# Finding the pressure at which ZrHfN (Cmmm) reaches a target lattice parameter b

For ZrHfN (Cmmm), where does the lattice parameter b hit 7.502 Å, to within 0.009 Å, as we vary the pressure? We find out with PBEsol in Quantum ESPRESSO. We're limited here, because the only settings available for a run are 0, 4, 8 and 16 GPa.

Our opening run at 0 GPa yields 7.602 Å.

The value so far is too high, and since pressure usually shortens the lattice parameters, the next setting to try is 4 GPa, which gives 7.551 Å.

Drawing a straight line through the last two points puts the target near 7.8 GPa, so we go to 8 GPa, the closest available setting, and get 7.504 Å.

So we have hit the target of 7.502 Å within the tolerance, and it took three runs in total.